At which biaxial strain in the (0001) plane does the strain normal to the plane of ScFeBi2O6 (R3) come to 0.8 %, within 0.1 %? We settle this by calculations with PET-OMat-S in UPET. Calculations are available only at the following settings: -1, -0.5, +0.5 and +1 %.

At −0.5 %, the first run gives 0.4 %.

With the result too low, we can rely on a simple physical fact: a crystal that is stretched in a plane usually gets thinner across it. The setting that this suggests next is −1 %, and it gives 0.8 %.

The result lies within the tolerance of the target value, so no further runs are needed.